We searched among 12 crystals of space group R-3m for one with a density of states near the Fermi level of 0.49 states/eV per atom, within 0.02 states/eV per atom, calculating the density of states near the Fermi level with PBEsol+SOC in VASP for one candidate at a time. Prior to these calculations, the crystal structures were relaxed with r2SCAN.

The table below gives the known mean atomic mass for every candidate.

| candidate | mean atomic mass (u) |
|---|---|
| InAg | 111.34 |
| Si3Ge | 39.22 |
| NiCuO2 | 38.56 |
| CaCoF6 | 26.62 |
| MgSn2Sb2 | 101.05 |
| InCuSe2 | 84.08 |
| NiAuO2 | 71.92 |
| CoPtO2 | 71.50 |
| CoPdO2 | 49.34 |
| Bi | 208.98 |
| CoNiSe2 | 68.89 |
| MnPdO2 | 48.34 |

Since earlier results for crystals of space group R-3m show that a lower density of states near the Fermi level is mostly found where the mean atomic mass is higher, the search was directed accordingly. For the first candidate, InAg, we obtain a density of states near the Fermi level of 0.37 states/eV per atom. The value falls short of the target, and we therefore selected InCuSe2, whose mean atomic mass of 84.08 u is lower. Its calculation gives 0.49 states/eV per atom. With agreement within the tolerance, this crystal is the one sought, found after two runs.